**How a crystal with a target minimum direct gap is picked out from crystals that contain fluorine**

Here it is shown how one of 11 crystals that contain fluorine can be found with a minimum direct gap within 0.200 eV of 7.014 eV. Each calculation is made with PBE0@PBE in GPAW and covers a single candidate. A different method, r2SCAN, had been used to relax the crystal structures before these calculations were made.

The mean atomic mass of each candidate is already known and is listed in the following table.

| candidate | mean atomic mass (u) |
|---|---|
| KF (rock salt) | 29.0 |
| CaF2 (P4/mmm) | 26.0 |
| CsAsF6 (R-3) | 40.2 |
| Sn2OF2 (P4_2/nmc) | 58.3 |
| LiF (rock salt) | 13.0 |
| K2NaAlF6 (Fm-3m) | 24.2 |
| KLi2InF6 (Fm-3m) | 28.2 |
| LiZnF3 (Pnma) | 25.9 |
| SrBrF (P4/nmm) | 62.2 |
| BaMgBr2F2 (Cm) | 59.9 |
| PbClF (P4/nmm) | 87.2 |

Earlier results for crystals that contain fluorine show that those with a higher mean atomic mass mostly have a smaller minimum direct gap. This is used to guide the choice of the next candidate.

The search is started with PbClF. Its minimum direct gap comes out as 5.257 eV.

A lower mean atomic mass should bring the value up, so SrBrF is chosen, with 62.2 u. Its result is 7.145 eV.

This result lies within the tolerance, and the search among the crystals is stopped here after two runs.